On finding a specified mean nearest-neighbour distance among crystals that contain tungsten

Among 14 crystals that contain tungsten, we seek a crystal whose mean nearest-neighbour distance equals 2.777 Å to within 0.030 Å. Candidates are calculated one after the other with vdW-DF-cx, using SIESTA. The mean atomic mass of each candidate is already known and is listed in the following table.

```
candidate	mean atomic mass (u)
Nb2W2TeSeS6 (Pm)	79.4
Zr2Hf2TiWN6 (C2)	71.3
WSeS (P-3m1)	98.3
NbW (Cmme)	138.4
WTeSe (P6_3mc)	130.1
TaNbW2 (P4/mmm)	160.4
W2Se3S (P3m1)	106.1
WSiC2 (P-4m2)	59.0
WPbSe4 (P2/m)	117.8
PtW3S8 (P-6m2)	83.6
PtWS4 (P2/m)	84.5
WMoS6 (Amm2)	59.0
WMoSe6 (Amm2)	94.2
YAgW2O8 (C2/m)	57.7
```

Earlier results for crystals that contain tungsten show that those with a higher mean atomic mass mostly have a larger mean nearest-neighbour distance. This guides the choice of the next candidate.

Starting with WPbSe4, one obtains 2.602 Å.

Since the value is too low, the search moves to a higher mean atomic mass and takes NbW (138.4 u), which yields 2.743 Å.

Too low a result calls for a higher mean atomic mass. The candidate TaNbW2, at 160.4 u, gives 2.785 Å.

This crystal is therefore the one sought, and the search ends.